# Matching a required electronic permittivity within crystals that contain hafnium

Among 14 crystals that contain hafnium, I looked for one with an electronic permittivity of 4.186 to within 0.100, running PBE in VASP 6.6.1 on one candidate after the other. Earlier calculations already provide the band gap of all candidates:

```
candidate   structure  band gap (eV)
HfMoPbO6        F-43m           1.35
Hf2SiSnO8        Cmm2           2.73
MgHfO3           Cmcm           3.04
HfSiGeSnO8         P2           2.34
HfO2           P2_1/c           4.00
Hf2SiSnO8        Pmmm           1.84
Ce3HfO8         Pm-3m           1.81
Sr2HfSnO6        I4/m           3.86
ZrHfTi2O8        Cmm2           2.26
Hf2TiSiO8       I-4m2           3.67
CaHfAl2O6         R32           3.86
Hf2SiGeO8        Immm           1.56
HfTiPb2O6       Fm-3m           2.41
Ba2HfTiO6        Amm2           2.87
```

Among crystals that contain hafnium, a larger band gap has mostly gone with a lower electronic permittivity in earlier results, so the next candidate is chosen accordingly.

For Ba2HfTiO6, the first candidate, the result is 4.984. That is too high, so the next pick has a larger band gap: Hf2TiSiO8, with 3.67 eV. It gives 4.458. The last result lies above the target. Going to a larger band gap, the choice is Sr2HfSnO6 with 3.86 eV, giving 4.237. That matches the target within the tolerance, so the search stops with this crystal.